A target surface energy among films with (11-20) faces

Question: which of 13 films with (11-20) faces has a surface energy of 2.15 J/m², within 0.02 J/m²? We calculate the surface energy with PET-MAD-S 1.6+D3(BJ) in UPET 0.3.1, one candidate at a time.

The table lists the mean nearest-neighbour distance of every candidate, taken from earlier calculations.

```
candidate        crystal structure    film  mean nearest-neighbour distance (Å)
In5As3P2(11-20)                R3m   4.3 Å                                 2.54
AlInSbAs(11-20)               P3m1   8.6 Å                                 2.53
CdZnS2(11-20)                  R3m   7.9 Å                                 2.33
Zn2TeSe(11-20)                 R3m   6.3 Å                                 2.45
RbLaF4(11-20)                 R-3m   8.3 Å                                 2.39
AlGa4P5(11-20)                 R3m   5.8 Å                                 2.32
BiSb(11-20)                    R3m   8.8 Å                                 2.96
BaMgC2O6(11-20)               R-3m  10.2 Å                                 1.49
ZnS(11-20)                wurtzite   5.7 Å                                 2.27
HfSiC2(11-20)                 P3m1   4.9 Å                                 1.94
CaGa2P2(11-20)            P6_3/mmc   7.7 Å                                 2.41
Cd2SeS(11-20)                 P3m1   6.4 Å                                 2.51
ZnAlPS(11-20)                  R3m  17.2 Å                                 2.30
```

Earlier results for films with (11-20) faces show that those with a larger mean nearest-neighbour distance mostly have a lower surface energy. That guides the choice here. First candidate: CdZnS2(11-20). Its surface energy comes out at 0.56 J/m². The value falls short. A smaller mean nearest-neighbour distance should help, so HfSiC2(11-20), at 1.94 Å. It gives 2.14 J/m². This is the crystal that was sought, with a value matching 2.15 J/m².